Which of 13 crystals that contain bismuth has a Young's modulus of 54 GPa, within 7 GPa? To find out, we calculate the Young's modulus of one candidate after another with r2SCAN in the unnamed plane-wave code.

Earlier calculations provide the formation energy for every candidate, as summarised below.

```
candidate             structure  formation energy (eV/atom)
AlBiO3         cubic perovskite                     -2.1905
Li2NbBiO6                   R-3                     -2.0371
NaBiO3                      R3c                     -1.2308
LuScAlBiO6                   R3                     -2.9425
Li2In4Bi2SeS3                C2                     -0.6757
Al2InBiAs2                 P3m1                     -0.2810
LiIn2BiSe2                I-4m2                     -0.6607
Mg2Bi3SbO12                Cmm2                     -1.5242
La4Pt4Bi3Sb               P-43m                     -1.2005
Ga3BiAs2                  I-4m2                     -0.2526
Na6BiSb                   P-6m2                     -0.5378
NaTi2BiO6                  P4mm                     -2.6437
BiSb7                       R3m                      0.0034
```

The choice of candidates is guided by earlier results for crystals that contain bismuth, in which a higher formation energy mostly came with a lower Young's modulus.

A first calculation, for Li2NbBiO6, yields 210 GPa. This is too high, so a crystal with a higher formation energy is next: Al2InBiAs2, whose formation energy is -0.2810 eV/atom. It gives 66 GPa. From a linear estimate through the last two results, the target lies near a formation energy of -0.1347 eV/atom. The closest remaining candidate is Ga3BiAs2, at -0.2526 eV/atom, which gives 90 GPa. Against expectation, the result for Ga3BiAs2 is further off. The formation energy is only a rough guide, and the search proceeds. To bring the value down, we go to a higher formation energy. The candidate BiSb7, at 0.0034 eV/atom, gives 52 GPa. This crystal is the one sought, and the search ends with four runs in total.